Question: at what pressure does the lattice parameter a of TaNbO5 (I4mm) reach 5.2412 Å, within 0.0020 Å? I answered this with PET-OMAD-S calculations in UPET. There are no runs outside 0, 2, 4, 6 and 8 GPa, so intermediate settings cannot be checked.

At 6 GPa the result is 5.2134 Å.
The value so far is too low. Since pressure usually shortens the lattice parameters, the next setting to try is 2 GPa, which gives 5.2302 Å.
From a linear estimate the target lies at about -0.6 GPa, so next is 0 GPa, the closest available. It gives 5.2419 Å.
That is close enough to 5.2412 Å to be within the tolerance, so no further runs are needed.